# Locating a chosen minimum direct gap among crystals that contain phosphorus

The goal is a crystal with a minimum direct gap of 0.378 eV, within 0.050 eV. The candidates are 15 crystals that contain phosphorus. We compute them one after another with PBEsol in VASP 6.6.1.

The following table lists the volume per atom of every candidate from earlier calculations.

```json
[
  {"candidate": "Al3B2P5 (R3m)", "volume per atom (Å³)": 16.802},
  {"candidate": "Ca2MgP2H4O10 (P-1)", "volume per atom (Å³)": 9.682},
  {"candidate": "Ga2B3P5 (Imm2)", "volume per atom (Å³)": 14.550},
  {"candidate": "LaZnPO (R-3m)", "volume per atom (Å³)": 17.932},
  {"candidate": "Bi4PIO4 (C2/m)", "volume per atom (Å³)": 19.263},
  {"candidate": "AlIn3As3P (P3m1)", "volume per atom (Å³)": 26.106},
  {"candidate": "Ga4In2AsP5 (Cm)", "volume per atom (Å³)": 22.179},
  {"candidate": "Al4Bi2SbP (Pmm2)", "volume per atom (Å³)": 27.974},
  {"candidate": "AlB3P4 (P-4m2)", "volume per atom (Å³)": 13.500},
  {"candidate": "In6AsP5 (Pm)", "volume per atom (Å³)": 25.837},
  {"candidate": "Al4Sb3P (P-43m)", "volume per atom (Å³)": 26.854},
  {"candidate": "Ga2InAsP2 (Cm)", "volume per atom (Å³)": 22.578},
  {"candidate": "SnPN3 (Amm2)", "volume per atom (Å³)": 13.762},
  {"candidate": "Al2Ga2As3P (Cm)", "volume per atom (Å³)": 22.149},
  {"candidate": "AlGaInP3 (Cm)", "volume per atom (Å³)": 21.829}
]
```

Among crystals that contain phosphorus, those with a larger volume per atom mostly have a smaller minimum direct gap, according to earlier results. The search uses this trend. We start with SnPN3, which gives 1.470 eV. The result is too high. We therefore pick a crystal with a larger volume per atom: LaZnPO, at 17.932 Å³. It gives 1.158 eV. The value lies above the target, so we move to a larger volume per atom. AlGaInP3 has 21.829 Å³ and gives 1.591 eV. Contrary to the trend, AlGaInP3 takes us further from the target. This shows that the volume per atom does not decide everything. We continue. Since the value is above the target, we try AlIn3As3P, with a larger volume per atom of 26.106 Å³. This gives 0.225 eV. We draw a straight line through the last two results. It places the target near a volume per atom of 25.627 Å³. The nearest remaining candidate, In6AsP5 at 25.837 Å³, gives 0.362 eV. With this result inside the tolerance, the search identifies this crystal and stops.